Locating a target refractive index within a set of crystals of space group Pm

We sought which of 10 crystals of space group Pm has a refractive index of 2.28, within 0.03, calculating the refractive index one candidate at a time with r2SCAN in the unnamed code. From earlier calculations, the band gap is available for all candidates. These values are listed below.

| candidate | band gap (eV) |
|---|---|
| Al2Cu2S3O | 1.1 |
| AlGaInB5N8 | 2.9 |
| YScAlGaN4 | 2.2 |
| ZrAsPS6 | 1.6 |
| Mg4Te3Se | 2.7 |
| Si3CN4 | 1.3 |
| Cs4Sn4Br5Cl7 | 3.2 |
| Al5B3N8 | 4.5 |
| HfSi7C8 | 2.1 |
| Ca4Cl5F3 | 5.5 |

Since earlier results for crystals of space group Pm show that a larger band gap mostly goes with a lower refractive index, the candidates are chosen with this in mind.

The first candidate is Al5B3N8, with a calculated refractive index of 2.12. As the result is too low, Cs4Sn4Br5Cl7 was taken next because of its smaller band gap, 3.2 eV, and it gives 1.89. This result for Cs4Sn4Br5Cl7 goes against the rule of thumb, moving away from the target, and so the band gap cannot be all that matters. As the result is too low, ZrAsPS6 was taken next because of its smaller band gap, 1.6 eV, and it gives 2.42. On a linear estimate from the two most recent results, the target corresponds to a band gap near 2.0 eV. The closest remaining candidate is HfSi7C8, at 2.1 eV. Its result is 2.78. For HfSi7C8, the result moved away from the target rather than toward it, indicating that more than the band gap is at play. With the result above the target, we turned to AlGaInB5N8, whose band gap of 2.9 eV is larger, and found 2.29. AlGaInB5N8 reaches 2.29 and thus meets the target, after a total of five runs.